In this exercise we search among 11 crystals of three elements for one whose bulk modulus is 149.0 GPa within 5.0 GPa. Each candidate is calculated in turn with PBEsol in VASP.

For each candidate, the mean nearest-neighbour distance has been calculated before, and we gather these values in the table below.

| candidate | structure | mean nearest-neighbour distance (Å) |
|---|---|---|
| Ca2ZnAg | Amm2 | 2.903 |
| AlIn3Sb4 | P-43m | 2.738 |
| KZnSb | P6_3/mmc | 2.960 |
| In3P2N | P3m1 | 2.353 |
| CdSe3C | R-3c | 2.040 |
| BiPO4 | I4_1/a | 1.701 |
| CsBiTe2 | R-3m | 3.301 |
| ScGaPd2 | Heusler | 2.727 |
| TiSnO3 | P2_1/m | 1.897 |
| Zn3Br4F2 | I4/mmm | 2.231 |
| MgHgTe2 | P6_3mc | 2.797 |

Earlier results for crystals of three elements show that mean nearest-neighbour distance and bulk modulus mostly move in opposite directions, so that a larger mean nearest-neighbour distance tends to go with a smaller value of bulk modulus. We use this to guide the choice among the candidates.

1. Beginning with In3P2N, we find 77.1 GPa.
2. That falls short, so we pick a candidate with a smaller mean nearest-neighbour distance, namely BiPO4 (1.701 Å), which yields 149.9 GPa.

We have therefore found the crystal we were looking for, after two runs in total.